# Screening of crystals that contain iodine for a chosen longitudinal speed of sound

The aim is a longitudinal speed of sound of 3.736 km/s (within 0.070 km/s) among 10 crystals that contain iodine. MACE-MPA-0 calculations in MACE treat one candidate at a time. Known values of mean atomic mass for all candidates are given in the following table.

```
candidate	mean atomic mass (u)
Cs2IBr (P4/mmm)	118.16
K2TaI6 (Fm-3m)	113.39
Li4I3Br (Pm-3m)	61.05
BaLi4Se2I2 (P4/mmm)	64.09
RbLuAsI (R3m)	115.56
Li4H3IO3 (P2_1/m)	18.70
BaSr3I4O2 (Cm)	93.98
Sr2AgIO6 (Fm-3m)	50.60
Rb3KSn2I12 (P1)	114.21
LiPb2IO6 (Fm-3m)	64.42
```

Within crystals that contain iodine, previous results link a higher mean atomic mass mostly to a lower longitudinal speed of sound. The next candidate is chosen with this in mind.

First in line is Rb3KSn2I12, with a longitudinal speed of sound of 1.669 km/s. Since the value is too low, Sr2AgIO6 is tried next, having a lower mean atomic mass of 50.60 u. It yields 4.821 km/s. From a straight line through the two latest points, the target lies near a mean atomic mass of 72.50 u. We calculate LiPb2IO6, at 64.42 u, and obtain 3.782 km/s. Since this agrees with the target of 3.736 km/s, the search ends with this crystal.